For MoSeS (single layer), the question is which biaxial strain in its plane brings the maximum zone-centre phonon frequency without LO shift to 421.78 cm⁻¹, within 0.80 cm⁻¹. Runs with PET-OMAD-S in UPET 0.3.1 settle it. For this question the available settings are -2, -1, 0, +1 and +2 %, and the answer must be drawn from among them.

Starting at −2 %, we find 429.42 cm⁻¹.

The first run used a setting at one end of the available range, and its value came out too high. Only the settings on one side of it therefore remain, and the next is 0 %, which gives 421.51 cm⁻¹. The result meets the target of 421.78 cm⁻¹ within the tolerance, which ends the search after two runs.